**SiSn3O8 (R-3): the biaxial strain in the (0001) plane required for a given band gap**

It was to be found at which biaxial strain in the (0001) plane the band gap of SiSn3O8 (R-3) comes to 2.17 eV, within 0.02 eV. For this, calculations were run with LAK in VASP. All structures used here had first been relaxed with PBEsol. The settings at which runs are possible are limited to -1, -0.5, +0.5 and +1 %.

The search was started at +1 %, where 2.08 eV was obtained. Since the first run already used an extreme setting and its value came out too low, the search could only continue in one direction. The next run was made at +0.5 %, which gave 2.17 eV. This agrees with the target of 2.17 eV within the tolerance. In total, two runs were made.